The aim here is to find the biaxial strain in the (111) plane at which LaTe (rock salt) has a density of states near the Fermi level of 0.624 states/eV per atom, within 0.005 states/eV per atom, using PBEsol calculations in VASP. The permitted settings are fixed at -4.5, -3, -1.5 and 0 %, and no other values can be requested.

A first calculation at 0 % returns 0.679 states/eV per atom. The first run used a setting at the end of the available range, and its result was too high. Only settings on one side therefore remain, and the next to try is -1.5 %, which gives 0.657 states/eV per atom. The change was in the right direction but too small, so we go further, to -4.5 %, which yields 0.586 states/eV per atom. Drawing a straight line through the two most recent points suggests about -2.9 %. The closest setting that can be used is -3 %, yielding 0.621 states/eV per atom. As this falls within the tolerance, the search is complete after four runs.